Calculations with r2SCAN in VASP 6.6.1 determine at which strain along [100] under uniaxial stress the volume per atom of SiO2 (P4_12_12) reaches 14.578 Å³, to within 0.030 Å³. Calculations are available only at -1.2, 0, +1.2 and +2.4 %.

The first run, at 0 %, gives 14.404 Å³.

It is known that stretching a crystal usually gives it more volume. The value so far is too low, so the search continues with +2.4 %, which yields 14.810 Å³.

The linear estimate from the last two runs is about +1.0 %. The closest setting available is +1.2 %, which gives 14.596 Å³.

The result lies close enough to 14.578 Å³, within the tolerance, and the search is complete.